We searched for the pressure at which MgF2 (fluorite) had a mean nearest-neighbour distance of 2.0786 Å, allowing a deviation of 0.0040 Å. All runs used PBE in GPAW 26.7.0. We could only run calculations at 0, 4, 8 and 16 GPa, so we limited the search to these settings.

At 0 GPa, the first calculation gave 2.1636 Å.

At this point the value was too high. We knew that pressure usually brings the atoms closer together, so we chose 8 GPa as the next setting, on the side that this pointed to. It gave 2.1165 Å.

The last two runs defined a straight line, which met the target at about 14.4 GPa. We chose 16 GPa as the nearest setting, and it gave 2.0801 Å.

The value lay within the tolerance, and the search was complete after three runs.